LuNiSb (half-Heusler), minimum optical phonon frequency. Want 158.90 cm⁻¹, within 0.60 cm⁻¹. Will scan biaxial strain in the (111) plane. PBEsol calculations in CP2K 2026.2. We can compute at 0, +1.2, +2.4 and +3.6 % and at no other settings.

First run at +1.2 %: 155.79 cm⁻¹.

Under the target. A second setting is needed, +3.6 %. Result is 145.82 cm⁻¹.

A line through the last two points hits the target near +0.5 %. Closest option is 0 %. Got 158.51 cm⁻¹.

Close enough to 158.90 cm⁻¹. Search done after three runs.

All runs so far, in the order they were made:

```
strain (%)	min. optical phonon at Γ (cm⁻¹)
1.2	155.79
3.6	145.82
0	158.51
```